Here is the search for a minimum direct gap of 2.968 eV, within 0.200 eV, among 11 crystals that contain carbon. The minimum direct gap was calculated for one candidate at a time, with r2SCAN in VASP 6.6.1. The structures had already been relaxed with PBE before any of these calculations. The table below lists each candidate together with its mean atomic mass, known beforehand.

| candidate | mean atomic mass (u) |
|---|---|
| SnC3 (P-4m2) | 38.69 |
| SiGeC4N8 (P-43m) | 18.63 |
| HfSiC2 (R3m) | 57.65 |
| SiGe2Sn3C6 (Cm) | 50.13 |
| HfSi5C6 (Pm) | 32.58 |
| LiAgCO3 (Pm) | 29.14 |
| TaBC2 (R3m) | 53.95 |
| SiC (zinc blende) | 20.05 |
| Si7PbC8 (P3m1) | 31.24 |
| SiSnC2 (R3m) | 42.70 |
| Si2GeCO8 (P3) | 22.40 |

Earlier results for crystals that contain carbon show that those with a higher mean atomic mass mostly have a smaller minimum direct gap, and I used that to guide the choice. First up was HfSiC2, at 1.575 eV. That is too low, so the next candidate had a lower mean atomic mass: SiGe2Sn3C6, at 50.13 u. It gave 1.798 eV. Being below the target, this pointed towards a lower mean atomic mass, so I took SnC3 next, with a mean atomic mass of 38.69 u, and got 0.719 eV. With SnC3 the search went backwards, despite the rule of thumb, so the mean atomic mass evidently isn't everything. Since the result is below the target, I picked SiC, whose mean atomic mass is lower, at 20.05 u. It came out at 5.033 eV. Going by a straight line through the last two results, the target should lie at a mean atomic mass near 28.97 u. I chose LiAgCO3 (29.14 u), the closest of those not yet tried, and got 2.913 eV. So this is the crystal in question, and the search ended after five runs.